**Searching point defects in crystals that contain selenium for a chosen change in volume per atom**

We search 11 point defects in crystals that contain selenium for a change in volume per atom of 1.346 %, within 0.100 %. Candidates are calculated one by one with MACE-MPA-0+D3(BJ) in MACE 0.3.16. The distance to the site's neighbours of every candidate is known from earlier calculations. The table lists them.

```
candidate    crystal structure                                             defect  mean distance to neighbours (Å)
Cu2ZnSnSe4               I-42m                          O-doped, cell of 32 atoms                             2.07
MgZnSe2                   R-3m                         Al-doped, cell of 28 atoms                             2.58
W4Se7S                    P3m1                         Ta-doped, cell of 36 atoms                             2.51
Al4Te2SeS                 P3m1                         Sn-doped, cell of 32 atoms                             2.65
Cd2TeSe                   P3m1                         Bi-doped, cell of 32 atoms                             2.99
In4Te2SeS                 P3m1                         Bi-doped, cell of 32 atoms                             2.88
Mo4Se7S                   P3m1                                           8.33% Nb                             2.57
WMoSe4                   P-6m2                         Fe-doped, cell of 24 atoms                             2.41
Mo2Se3S                   P3m1  25% In, −0.75% biaxial strain in the (0001) plane                             2.82
GaInSeS                    R3m                         As-doped, cell of 28 atoms                             2.44
BiSb3Te4Se2                R3m                                           16.7% Mg                             2.92
```

Earlier results for point defects in crystals that contain selenium link the two properties: a larger distance to the site's neighbours usually means a larger change in volume per atom. We use this to choose.

First comes As-doped GaInSeS, with a result of 0.312 %. This lies below the target. We move to a larger distance to the site's neighbours and pick Sn-doped Al4Te2SeS (2.65 Å). It gives 1.406 %. This crystal fits. No further candidate is needed.